We search 12 crystals that contain carbon for a mean nearest-neighbour distance of 2.2425 Å, allowing 0.0200 Å. The mean nearest-neighbour distance of each candidate is computed separately with r2SCAN in the unnamed code. The table below lists the mean atomic mass of each candidate, which is already known:

| candidate | structure | mean atomic mass (u) |
|---|---|---|
| Si9GeSnC | Cm | 38.0 |
| Hf3Mo3C2N4 | P-3m1 | 75.3 |
| Ga4C3 | R-3m | 45.0 |
| Nb2Si3C5 | Imm2 | 33.0 |
| NaLiC2 | Imm2 | 13.5 |
| Ti6C5N | C2/m | 30.1 |
| Si4GeSnC2 | Pm | 41.0 |
| YCN | C2/m | 38.3 |
| LaNbInC | P6_3mc | 89.7 |
| Si7SnC8 | F-43m | 25.7 |
| SiC | Amm2 | 20.0 |
| Ti2NbC2N | I4mm | 37.8 |

Among crystals that contain carbon, a higher mean atomic mass has mostly gone with a larger mean nearest-neighbour distance in earlier results, and the search uses this as a guide.

We begin with NaLiC2, which gives 1.8223 Å.

This is too low, so the next candidate has a higher mean atomic mass: Ga4C3, with 45.0 u. It gives 2.0076 Å.

The straight line through the last two results reaches the target at a mean atomic mass of about 84.9 u. Next is LaNbInC, whose mean atomic mass of 89.7 u is nearest, and the result is 2.5254 Å.

To bring the value down, the next candidate has a lower mean atomic mass. This is Hf3Mo3C2N4 at 75.3 u, giving 2.2422 Å.

This is within the tolerance, so this crystal is the one sought.